We asked at which share of Se replaced by S the mean nearest-neighbour distance of NbPSe (Immm) reaches 2.5086 Å, to within 0.0020 Å, and answered this with PET-MAD-S 1.6 calculations in UPET. The setting can take only the values 0, 25, 50, 75 and 100 %, and no other values were available for the calculations.

The search begins at 100 %, with a result of 2.4706 Å. Because the first run was made at an extreme setting and its value came out too low, the search can move in one direction only. With 50 %, the result is 2.5021 Å. The last step helped but was not large enough. A run further on, at 25 %, gives 2.5078 Å. This is within the tolerance, so the search is complete.

To make the procedure easier to follow, the runs described above are listed here in the order they were made.

```
share replaced (%)  mean nearest-neighbour distance (Å)
100                                              2.4706
50                                               2.5021
25                                               2.5078
```